Which of the 13 nitrogen-doped crystals that contain carbon reaches a substitution energy of -0.298 eV, within 0.060 eV? The candidates are calculated in turn with PET-OMat-S, using UPET 0.3.1. Earlier calculations give the change in volume per atom for each candidate, as shown below.

```
candidate,crystal structure,defect,change in volume (%)
HfNbC2,P-6m2,"N-doped, cell of 36 atoms",-0.296
TaSiC2,P3m1,"N-doped, cell of 36 atoms",-0.534
Ta3NbC3,R3m,"N-doped, cell of 28 atoms",-0.404
GeSiC2,P-4m2,"N-doped, cell of 32 atoms",-0.781
TiNb3Al2C2,P3m1,"N-doped, cell of 32 atoms",-0.522
MgNi3C,Pm-3m,"N-doped, cell of 35 atoms",0.044
Ta2NbC3,I4/mmm,"N-doped, cell of 30 atoms",-0.146
Al4C3,R-3m,"N-doped, cell of 28 atoms",-0.995
Si5C,I-4m2,"N-doped, cell of 30 atoms",-0.108
SiC,R3m,"N-doped, cell of 40 atoms",-0.672
Si3GeC4,P3m1,"N-doped, cell of 32 atoms",-0.801
TiSiC2,R3m,"N-doped, cell of 28 atoms",-0.819
ZrTa4C5,R-3m,"N-doped, cell of 40 atoms",-0.252
```

For nitrogen-doped crystals that contain carbon, earlier results indicate that a larger change in volume per atom mostly goes with a higher substitution energy, and the choice of candidates is guided by this.

The search opens with N-doped ZrTa4C5. Its substitution energy is -1.323 eV.

This is too low, so a crystal with a larger change in volume per atom is chosen next: N-doped Si5C, with a change in volume per atom of -0.108 %. It gives -0.494 eV.

Too low. We move to a larger change in volume per atom and take N-doped MgNi3C, whose change in volume per atom is 0.044 %. The result is -0.335 eV.

This crystal is therefore the one that was sought, and the search ends here.